**Biaxial strain in the (11-20) plane needed for a target minimum direct gap in MgTiB2O6 (R-3)**

At which biaxial strain in the (11-20) plane does the minimum direct gap of MgTiB2O6 (R-3) reach 2.903 eV, within 0.003 eV? Calculations with PBE in Quantum ESPRESSO 7.5 answer this. Values are available at -1.6, -0.8, 0, +0.8 and +1.6 %. Other settings have no entries.

We start at 0 %. This gives 2.893 eV. This is below the target, and the direction is not yet known. The next run is at +0.8 % and gives 2.853 eV. Wrong direction. A run at −0.8 %, on the other side, gives 2.904 eV. This matches the target of 2.903 eV within the tolerance. The search stops after three runs.